A target maximum zone-centre phonon frequency without LO shift among crystals that contain aluminium

The question here is which of 12 crystals that contain aluminium has a maximum zone-centre phonon frequency without LO shift of 223 cm⁻¹, within 10 cm⁻¹. We calculate the maximum zone-centre phonon frequency without LO shift for one candidate at a time, using PET-OMat-S in UPET.

The candidates and their mean nearest-neighbour distance, as known from earlier calculations, are these:

| candidate | mean nearest-neighbour distance (Å) |
|---|---|
| AlIn3Pd2 (Cmmm) | 2.6830 |
| CrAl2FeGe2 (P-4m2) | 2.5325 |
| Al7Pd3 (Im-3m) | 2.5717 |
| Al3Co (Cu3Au type) | 2.6781 |
| AlGa2SbN2 (P3m1) | 2.0894 |
| Al5GaAs3P3 (Cm) | 2.4107 |
| Al5Ni2 (C2/m) | 2.5052 |
| RbAlCuN2 (P-4m2) | 2.1885 |
| AlB4P5 (Cm) | 2.0133 |
| Al5Ni (C2/m) | 2.6606 |
| Al3NiCu3 (Cm) | 2.5015 |
| Al3Cu3Ru4 (Cm) | 2.5498 |

In crystals that contain aluminium, as earlier results show, the maximum zone-centre phonon frequency without LO shift mostly decreases as the mean nearest-neighbour distance becomes larger. This served as our guide in the search.

1. Our first candidate, Al3NiCu3, gives a maximum zone-centre phonon frequency without LO shift of 371 cm⁻¹.
2. To bring the value down, we take AlIn3Pd2, which has a larger mean nearest-neighbour distance (2.6830 Å). This gives 219 cm⁻¹.

Since this crystal meets the target, we stop here.